Sought is the one among 16 crystals that contain aluminium whose minimum direct gap equals 5.05 eV within 0.20 eV. Each candidate is calculated in turn with mBJ using VASP 6.6.1. The crystal structures were relaxed with PBEsol before these calculations.

Already available for all candidates is the mean atomic mass, listed here.

| candidate | structure | mean atomic mass (u) |
|---|---|---|
| Al5As2P3 | R3m | 37.77 |
| ScAlGaInO6 | R3 | 35.25 |
| Al2GaSb3 | Imm2 | 81.49 |
| ScAlCu2O4 | C2/m | 32.88 |
| TaAlGe2O6 | Fm-3m | 44.92 |
| AlIn3S4 | I-42m | 62.46 |
| ScAl2InO6 | I-42m | 30.97 |
| Li2AlGaO4 | C2/m | 21.82 |
| ScAl2InN4 | Pm | 33.72 |
| Al3GaO6 | Pm | 24.67 |
| ScAlN2 | P4/mmm | 24.99 |
| GaAlP2 | P-4m2 | 39.66 |
| Ga3AlAs4 | R3m | 66.98 |
| Sc2AlInN4 | Pmm2 | 35.97 |
| Al2InAsP2 | I-4m2 | 50.94 |
| Al2BiAs | P3m1 | 84.47 |

Guiding the choice is a trend seen in earlier results for crystals that contain aluminium: a higher mean atomic mass mostly goes with a smaller minimum direct gap.

Starting with Al2GaSb3, the calculation gives 1.63 eV.

Too low. Moving to a lower mean atomic mass, the next choice is TaAlGe2O6 (44.92 u), which yields 2.89 eV.

The next candidate, Li2AlGaO4, has a lower mean atomic mass (21.82 u), as the last result was too low. It gives 7.03 eV.

The last two results, joined by a straight line, point to a mean atomic mass of about 32.87 u. Taking ScAlCu2O4 (32.88 u), the closest remaining, gives 2.24 eV.

According to a straight line through the last two results, the target corresponds to a mean atomic mass near 26.39 u. ScAlN2, whose mean atomic mass of 24.99 u is closest among those left, yields 1.67 eV.

With ScAlN2, the result moved away from the target, so factors other than the mean atomic mass play a part. The search goes on. With the value below the target, Al3GaO6 is tried next for its lower mean atomic mass of 24.67 u. The result is 5.12 eV.

This is the crystal that was looked for, and the search ends here.